# Finding the pressure at which Zr2Pb4Sb2O13 (Imm2) reaches a target volume per atom

The question here is the pressure at which the volume per atom of Zr2Pb4Sb2O13 (Imm2) comes to 13.958 Å³, within 0.040 Å³. It is answered by calculations with PET-MAD-S 1.6 in UPET. Calculations can be done at 0, 3, 6 and 9 GPa and at no other setting.

The first run, at 9 GPa, gives 13.731 Å³. It is known that pressure lowers the volume per atom. With the current value too low, the search continues at 6 GPa, which yields 13.981 Å³. The result lies close enough to 13.958 Å³, so the search stops after two runs. An interpolation between runs puts the exact value of 13.958 Å³ at about 6.28 GPa.